Thickness of a film with (10-10) faces as a route to a target surface energy in PdTe2 (CdI2 type)

The question is at which thickness of a film with (10-10) faces the surface energy of PdTe2 (CdI2 type) reaches 0.342 J/m², within 0.006 J/m². Calculations with PBE in Quantum ESPRESSO 7.5 answer it. Calculations are available only at 7.1, 10.6, 14.1 and 17.6 Å, so the answer must be chosen from these settings.

The first run, at 7.1 Å, gives 0.283 J/m². The opening run, at the outermost setting, returned a value that is too low. The remaining candidates all lie on one side of it, so 14.1 Å follows, with a result of 0.380 J/m². Between 7.1 Å and 14.1 Å the value passes the target, so the search continues at 10.6 Å, which gives 0.343 J/m². The target of 0.342 J/m² is thereby reached within the tolerance, after three runs in total.